## Which biaxial strain in the (001) plane brings Ba3ZrTi2O9 (Amm2) to the wanted volume per atom

You wanted to know at which biaxial strain in the (001) plane Ba3ZrTi2O9 (Amm2) has a volume per atom of 13.40 Å³, to within 0.03 Å³. I ran PBEsol in the unnamed plane-wave code at several settings to find out. Only -1, 0, +1 and +2 % are available as settings for these runs.

At +2 %, the first result was 13.60 Å³.

With the current value too high, and given that stretching a crystal usually gives it more volume, the sensible next step was 0 %. It produced 13.22 Å³.

Drawing a straight line through the last two results puts the target near +0.9 %, so I went to the closest setting, +1 %, and got 13.40 Å³.

With that, the target of 13.40 Å³ is met within the tolerance, and the search is done.